## Finding the pressure that gives Ta2ZnO6 (C2/m) the wanted lattice parameter b

The goal is a lattice parameter b of 3.7567 Å, within 0.0070 Å, for Ta2ZnO6 (C2/m). The setting to adjust is the pressure, and each run uses PBEsol in VASP. You may choose from 0, 5, 10, 15 and 20 GPa, and no other settings are possible.

The search begins at 0 GPa, which gives 3.7782 Å. So far the result is too high, and it is known that pressure usually shortens the lattice parameters. The search therefore continues with 10 GPa and obtains 3.7110 Å. Taking a straight line through the last two points, the target falls at about 3.2 GPa. Running at the nearest setting, 5 GPa, gives 3.7431 Å. In the end, neither 0 GPa nor 5 GPa gives a result within the tolerance, although 3.7567 Å lies between their results and the two settings are neighbours. The closer one is 5 GPa, at 3.7431 Å. A straight line through both results hits the target near 3.1 GPa.